# Looking through crystals that contain copper for a set value of elastic constant C44

We have 11 crystals that contain copper and want the one whose elastic constant C44 is 32.9 GPa, give or take 1.0 GPa. Using SevenNet-0 in SevenNet, we compute the elastic constant C44 candidate by candidate.

The table lists the volume per atom of each candidate, as known from earlier calculations.

| candidate | volume per atom (Å³) |
|---|---|
| Al2NiCu (P3m1) | 13.5 |
| AlCoCu2 (P-3m1) | 12.4 |
| CuRu (P4/mmm) | 13.2 |
| CdCu3S4 (P3m1) | 19.4 |
| CuInS2 (P6_3/mmc) | 23.4 |
| NiCu3PtIr (P3m1) | 13.2 |
| ScCu (CsCl type) | 17.2 |
| AlCuPt (P3m1) | 14.3 |
| In7Cu4Sb (R3m) | 22.2 |
| Al6CuPt2 (I4/mmm) | 17.0 |
| Cu2ICl (P3m1) | 23.7 |

Earlier results give a guide for crystals that contain copper: when the volume per atom is larger, the elastic constant C44 is mostly lower.

Our first calculation, for AlCuPt, gives 27.9 GPa. Since the result is below the target, we pick NiCu3PtIr, with a smaller volume per atom of 13.2 Å³. Result: 45.2 GPa. The last two results, joined by a straight line, suggest a volume per atom of about 14.0 Å³. Nearest among the rest is Al2NiCu with 13.5 Å³, and it comes out at 32.4 GPa. That matches 32.9 GPa within the tolerance, so this crystal is our answer.